Calculations with r2SCAN+rVV10 in VASP are used to find the biaxial strain in the (0001) plane at which the volume per atom of ZnSnO3 (R3m) comes to 11.95 Å³, allowing a deviation of 0.01 Å³. Calculations can be performed only at the following settings: -1.2, 0, +1.2 and +2.4 %.

At 0 %, the starting point, the result is 11.72 Å³. The next run uses +1.2 % and gives 11.83 Å³. This setting was chosen because the value so far was too low, and stretching a crystal usually gives it more volume. A straight line through the last two runs reaches the target at about +2.5 %. The nearest available setting is +2.4 %, which gives 11.95 Å³. It agrees with the target of 11.95 Å³ within the tolerance, which concludes the search.

The runs described above are listed below in the order in which they were carried out.

```
strain (%)  volume per atom (Å³)
0                          11.72
1.2                        11.83
2.4                        11.95
```